## Finding the pressure that gave AlCu (CsCl type) a set change in volume per atom

Goal: a change in volume per atom of -4.5 % (within 0.2 %) for AlCu (CsCl type), to be reached by adjusting the pressure. All runs used PET-OMAD-S in UPET. Only the settings 2, 4, 6 and 8 GPa were available for runs.

A first calculation at 4 GPa gave -3.1 %. Since the value was too high and one run gave no direction, the next run was placed at 6 GPa. Result: -4.4 %. The result lay within the tolerance, so the search stopped there.